Using SevenNet-l3i5+D3(BJ) as run in SevenNet, calculations are performed for Ba2ZrTiO6 (Fm-3m) at several values of the biaxial strain in the (110) plane until its density lies within 0.010 g/cm³ of 6.202 g/cm³. It should be kept in mind that the runs are restricted to the settings -1.6, -0.8, 0, +0.8 and +1.6 %.

Starting at -0.8 %, the calculation returns 6.134 g/cm³. So far the value is too low. Since stretching a crystal usually lowers its density, the next setting should lie on the side that corrects this, and -1.6 % was chosen. It gave 6.200 g/cm³. The value now agrees with the target of 6.202 g/cm³ within the tolerance, and the search is complete after two runs.